We sought the strain along [1-100] under uniaxial stress at which the minimum direct gap of BN (P6_3/mmc) reaches 4.46 eV to within 0.01 eV, using rev-vdW-DF2 calculations in Quantum ESPRESSO. Runs are available at 0, +1.2, +2.4 and +3.6 % and at no other settings.

The first run was performed at 0 % and gave 4.57 eV. An extreme setting was used for the first run, and its value exceeded the target. The remaining candidates therefore all lay to one side of it. Moving to +2.4 % gave 4.46 eV. The search therefore converged at +2.4 %, with 4.46 eV, after two runs.